Selecting from crystals of space group P4/mmm that contain oxygen by Fermi velocity

Among 8 crystals of space group P4/mmm that contain oxygen, the aim is a Fermi velocity of 4.65 ×10⁵ m/s within 0.10 ×10⁵ m/s. Candidates are calculated one after another with r2SCAN in VASP 6.6.1. Structural relaxation preceded the calculations and was done with PBEsol.

Known values of mean atomic mass for all candidates:

| candidate | mean atomic mass (u) |
|---|---|
| SrCuO2 | 45.8 |
| CaCoO2 | 32.8 |
| ZnFeO2 | 38.3 |
| InAuO | 109.3 |
| MnNiO2 | 36.4 |
| CdCuO2 | 52.0 |
| CuPbO2 | 75.7 |
| MgFeO2 | 28.0 |

For crystals of space group P4/mmm that contain oxygen, earlier results point to a trend: a higher mean atomic mass mostly comes with a higher Fermi velocity. The choice of candidates follows it.

Starting with CdCuO2, the calculation gives 6.50 ×10⁵ m/s.

The next candidate, MgFeO2, has a lower mean atomic mass (28.0 u), as the last result was too high. It gives 4.62 ×10⁵ m/s.

Since the result falls within the tolerance of the target, this crystal is the answer and the search ends.